## Screening crystals of space group P3m1 for a given elastic constant C11

This entry searches 14 crystals of space group P3m1 for one with an elastic constant C11 of 333.5 GPa, within 20.0 GPa. Candidates are calculated one by one with MACE-MPA-0 in MACE 0.3.16. From earlier calculations, the candidates have the following values of volume per atom.

| candidate | volume per atom (Å³) |
|---|---|
| LuYO3 | 13.275 |
| ZrCrSiN3 | 9.570 |
| ScAlAsN | 18.262 |
| VCrWN3 | 9.030 |
| NbMo7N8 | 10.110 |
| Co3Ru2Mo | 12.851 |
| AlIn3As3N | 24.078 |
| ZrHfNb2N4 | 11.307 |
| TaNbVC3 | 10.612 |
| GaInBi2 | 35.927 |
| ZrTiMo2N4 | 10.545 |
| HfTa3Al2C2 | 14.912 |
| Si3Ge2Sn2C3 | 17.141 |
| Al2CoPt | 14.258 |

For crystals of space group P3m1, earlier results indicate that the elastic constant C11 is mostly lower where the volume per atom is larger. The search uses this to decide which candidate to try.

The search starts with Co3Ru2Mo. The result is 385.6 GPa.

Too high, so the search moves to a larger volume per atom. HfTa3Al2C2 has 14.912 Å³ and gives 344.6 GPa.

This crystal meets the target. Done.